Search for the pressure at which CsBiF4 (R-3m) reaches a target effective hole mass

It is to be determined at which pressure the effective hole mass of CsBiF4 (R-3m) reaches 1.762 mₑ, within 0.010 mₑ. This is answered by calculations with PBEsol in VASP 6.6.1. Calculations can be performed only at 0, 1.5, 3 and 6 GPa.

The search is started at 6 GPa, where 1.618 mₑ is found. Because the first run was placed at the end of the available range and its value was too low, the search is restricted to the settings on one side. The next run uses 3 GPa, and 1.703 mₑ is obtained.

The last two runs are joined by a straight line, which meets the target at roughly 0.9 GPa. A run at 1.5 GPa, the nearest available setting, yields 1.763 mₑ. The target is thereby met within the tolerance, so no further runs are made.